### Selecting one of the crystals of space group P4/nmm that contain oxygen by its band gap

Among 11 crystals of space group P4/nmm that contain oxygen, the aim is to find one whose band gap is 1.621 eV, within 0.060 eV. Each candidate is calculated in turn with PBE+D3(BJ) using GPAW 26.7.0. For each candidate, the mean nearest-neighbour distance is already known from earlier calculations:

<table>
<tr><th>candidate</th><th>mean nearest-neighbour distance (Å)</th></tr>
<tr><td>P2Se2O</td><td>2.24</td></tr>
<tr><td>ZnO</td><td>2.01</td></tr>
<tr><td>As2Se2O</td><td>2.35</td></tr>
<tr><td>SnSO</td><td>2.39</td></tr>
<tr><td>YIO</td><td>2.61</td></tr>
<tr><td>LaBiS2O</td><td>2.52</td></tr>
<tr><td>SbBrO</td><td>2.54</td></tr>
<tr><td>Bi2Te2O</td><td>2.72</td></tr>
<tr><td>BiIO</td><td>2.69</td></tr>
<tr><td>PbSO</td><td>2.51</td></tr>
<tr><td>Bi2Se2O</td><td>2.59</td></tr>
</table>

For crystals of space group P4/nmm that contain oxygen, earlier results suggest that the band gap is mostly larger where the mean nearest-neighbour distance is larger. The choice of candidates follows this trend.

For the first candidate, SnSO, the result is 0.000 eV. The value falls short of the target. Next is BiIO, which has a larger mean nearest-neighbour distance (2.69 Å), and it gives 1.600 eV. At 1.600 eV, BiIO meets the target, and the search is complete after two runs.